The task is to find the strain along [001] under uniaxial stress that gives CoNiSi2 (P2_1) a volume per atom of 11.162 Å³, to within 0.006 Å³. The runs use PBE in VASP. Calculations are available only at the following settings: 0, +1, +2 and +3 %.

The first run, at +2 %, gives 11.199 Å³. So far the result is too high. It is known that stretching a crystal usually gives it more volume. The search therefore continues with 0 % and obtains 11.122 Å³. From the last two runs, a linear estimate gives about +1.0 %. The closest available setting, +1 %, yields 11.159 Å³. That falls within the tolerance, which ends the search. It took three runs in total.